At which thickness of a film with (100) faces does the density of states near the Fermi level of VO2 (P4_2/mnm) reach 0.941 states/eV per atom, within 0.020 states/eV per atom? We answer this with calculations using LDA in VASP. For this question, the set of allowed settings is fixed: 4.5, 6.8, 9.1 and 11.3 Å.

We start at 11.3 Å. The result is 0.648 states/eV per atom. The result of the first run, made at the edge of the range of settings, was below the target. This leaves settings on one side only. Of these, 6.8 Å is run next, with the result 0.850 states/eV per atom. That was a step in the right direction, though not far enough. At 4.5 Å, further on, the result is 0.949 states/eV per atom. This lies within the tolerance around the target, and the search is complete after three runs.